A density of states near the Fermi level of 0.106 states/eV per atom, within 0.009 states/eV per atom, is sought among 12 crystals that contain zirconium. The density of states near the Fermi level of each candidate is obtained separately from an r2SCAN calculation in GPAW. The geometries are taken from an earlier relaxation carried out with PBE+D3(BJ).

Already known for all of them, the mean atomic mass is shown in the following table.

\begin{tabular}{lr}
\hline
candidate & mean atomic mass (u) \\
\hline
ZrWTe2S2 (P-6m2) & 99.1 \\
ZrTeSe (P3m1) & 99.3 \\
ZrHfNbS6 (P3m1) & 61.7 \\
ZrSnSe2S2 (Pm) & 72.0 \\
ZrTe2 (CdI2 type) & 115.5 \\
ZrHfTiTe6 (P3m1) & 120.4 \\
ZrHfTe2Se2 (Pm) & 113.8 \\
ZrTiP2Cl2 (Pmm2) & 45.3 \\
ZrHfTe2Se2 (P2/m) & 113.8 \\
ZrSnTe4 (P-3m1) & 120.1 \\
ZrSe2 (P6\_3/mmc) & 83.1 \\
ZrGeSeS3 (P3m1) & 56.5 \\
\hline
\end{tabular}

Among crystals that contain zirconium, a higher mean atomic mass has generally gone together with a higher density of states near the Fermi level in earlier results, which helps to decide which candidate to try.

The search opens with ZrWTe2S2, for which the result is 0.505 states/eV per atom. Since the result lies above the target, the next candidate should have a lower mean atomic mass. The crystal ZrTiP2Cl2, with 45.3 u, gives 0.107 states/eV per atom. The value is close enough to the target of 0.106 states/eV per atom, so the search ends with this crystal.